Here the task was to find, among 10 crystals of two elements, a crystal with a band gap of 0.749 eV (tolerance 0.070 eV). We worked through them one by one with HSE06@PBE calculations in GPAW 26.7.0. All the crystal structures had been relaxed beforehand with rVV10, and those were the structures the calculations used. For every candidate the mean atomic mass was on hand from the start, listed in the table below.

| candidate | structure | mean atomic mass (u) |
|---|---|---|
| Sb2Se3 | Pnma | 96 |
| WTe2 | R3m | 146 |
| WSe2 | R3m | 114 |
| GaN | P6_3/mmc | 42 |
| WSe2 | P6_3/mmc | 114 |
| GeSe | Pnma | 76 |
| GeTe | wurtzite | 100 |
| BN | P6_3/mmc | 12 |
| AlN | P6_3/mmc | 20 |
| SnS | Pnma | 75 |

The choice was guided by earlier results for crystals of two elements, where those with a higher mean atomic mass mostly had a smaller band gap. We picked GeSe to start with, and it came out at 1.396 eV. To bring the value down, the next pick had a higher mean atomic mass. It was GeTe, whose mean atomic mass was 100 u, and the result was 0.783 eV. This was the crystal we wanted, so we stopped there.